Here the task is to tune the thickness of a film with (10-11) faces until the minimum direct gap of NaSbO3 (R-3) is 1.808 eV, within 0.010 eV. The runs are done with PBE in GPAW. You can only run the calculation at the following settings: 4.5, 9, 13.5 and 18 Å.

We start at 4.5 Å and get 2.381 eV. With 13.5 Å, the next run gives 1.846 eV. This is the only direction left, because the first run used the last setting at one end of the range and its value was too high.

We are closer now, but still short of the target. Going further to 18 Å gives 1.815 eV. This is within the tolerance, so the search ends here.